Among 12 crystals that contain iridium, we look for one whose volume per atom comes to 13.797 Å³, with a tolerance of 0.100 Å³. We compute the volume per atom candidate by candidate, using MACE-MPA-0 in MACE. For every candidate, the mean atomic mass is already known. The table shows these values.

```
candidate           mean atomic mass (u)
NiIr3Si4 (R3)                      93.46
Ni6IrRuSi8 (Pm)                    54.38
FeIr7 (Fm-3m)                     175.17
NiIrGe2 (Pmn2_1)                   99.04
IrRu5 (P-6m2)                     116.26
Ni2Ir7 (P-31m)                    162.55
NiPd2IrGe2 (P-4m2)                101.50
Al2Ir (I4_1/amd)                   82.06
SrCaScIrO6 (F-43m)                 46.09
PtIrSiGe (Pmn2_1)                 122.00
NiIrSi2 (Pmn2_1)                   76.77
Co2IrSi6 (P-3m1)                   53.18
```

Among crystals that contain iridium, a higher mean atomic mass mostly goes with a larger volume per atom, according to earlier results. This guides which candidate I pick next.

1. Our first calculation treats Al2Ir and gives a volume per atom of 15.755 Å³.
2. This is above the target, so we pick a crystal with a lower mean atomic mass next: Co2IrSi6, with a mean atomic mass of 53.18 u. It gives 13.844 Å³.

The result falls within the tolerance, so this is the crystal the search is after.